# Finding the biaxial strain in the (11-20) plane at which NiAuPdSn (P3m1) reaches a target strain normal to the plane

The aim of this numerical experiment is to find the biaxial strain in the (11-20) plane at which the strain normal to the plane of NiAuPdSn (P3m1) reaches 1.9 %, within 0.4 %, using PBEsol calculations in VASP. Runs are available at -2.4, -1.2, +1.2 and +2.4 % and at no other setting.

The first run, at +2.4 %, gives -4.3 %.

As the current result is too low and a crystal that is stretched in a plane usually gets thinner across it, the search continues on the side this indicates, with +1.2 %. That run gives -2.1 %.

A straight line through the last two runs reaches the target at about -1.0 %. The nearest available setting is -1.2 %, and there the calculation gives 2.0 %.

The result therefore agrees with the target of 1.9 % within the tolerance, and no further runs are needed.